## HgI (I4/mmm): biaxial strain in the (001) plane required for a given band gap

We seek the biaxial strain in the (001) plane that brings the band gap of HgI (I4/mmm) to 2.98 eV, within 0.02 eV, using evGW0@r2SCAN calculations in VASP. Structures: relaxed with HSE06+D3 before these calculations. Given: calculations can be carried out at -3, -2, -1 and 0 % and at no intermediate or further setting.

At 0 %, the first run gives 3.14 eV. Since the first run already sat at an end of the range and came out too high, every remaining candidate lies on one side of it. Next: -2 %. Result: 2.83 eV. A straight line through the last two runs reaches the target at about -1.0 %. The nearest available setting is -1 %, which gives 2.99 eV. This is close enough to the target, and the search ends here after three runs.